This search targets a lattice parameter a of 11.97 Å (within 0.06 Å) for GaIn3N4 (Cm) by varying the share of In replaced by Al. All runs use PET-OMAD-S in UPET. For this question I was limited to 0, 33.3, 66.7 and 100 %.

I start at 100 % and obtain 11.45 Å. I began at an extreme of the setting range and obtained a value below the target. That left settings on one side only, and I continued with 33.3 %, which yielded 12.24 Å. Drawing a straight line through the two most recent results, I place the target at about 56 %. The calculation at 66.7 %, the closest setting available, yields 11.95 Å. This is close enough to 11.97 Å to meet the tolerance, and I stopped there.